Finding the share of S replaced by Se that gives Cd2TeS (P3m1) a chosen Poisson's ratio

We look for the share of S replaced by Se at which the Poisson's ratio of Cd2TeS (P3m1) reaches 0.2815, within 0.0005, using Stillinger-Weber in LAMMPS. Any run has to use one of 0, 33.3, 66.7 and 100 %.

A first run at 33.3 % returns 0.2750.
That is too low, and one run does not show which way to go, so a second run follows at 0 %. It gives 0.2722.
Since the value moved away, we try 100 % instead, which yields 0.2812.
The target of 0.2815 is thus met within the tolerance after three runs.